Which of 12 crystals that contain boron has an elastic constant C12 of 179.28 GPa, within 7.00 GPa? Runs with PBEsol in Quantum ESPRESSO 7.5 test one candidate at a time.

For each candidate, earlier calculations provide the formation energy. These values are listed below.

```
candidate,structure,formation energy (eV/atom)
InB2N3,P3m1,-0.238
Al2InBN4,P-42m,-0.791
YB2C2,P4/mbm,-0.503
ScB3N4,P-43m,-0.801
AlB2SbP2,P3m1,0.008
InBPN,P3m1,-0.210
B6PN5,R3,-0.877
BN,zinc blende,-1.392
InB3N4,P-43m,-0.353
InB3P4,I-42m,-0.095
AlB2SbP2,I-4m2,-0.017
Ti3AlB,Pm-3m,-0.404
```

Earlier data on crystals that contain boron: formation energy and elastic constant C12 mostly move in opposite directions. So a higher formation energy points to a lower elastic constant C12. This guides the selection.

First candidate: AlB2SbP2 (I-4m2). Its elastic constant C12 comes out at 27.04 GPa.

This is too low. The next choice is B6PN5, whose formation energy is lower, at −0.877 eV/atom. It gives 129.43 GPa.

A straight line through the last two results puts the target at a formation energy of about −1.296 eV/atom. Of the candidates left, BN comes nearest with −1.392 eV/atom, and it gives 182.31 GPa.

This crystal is the one sought. The search ends.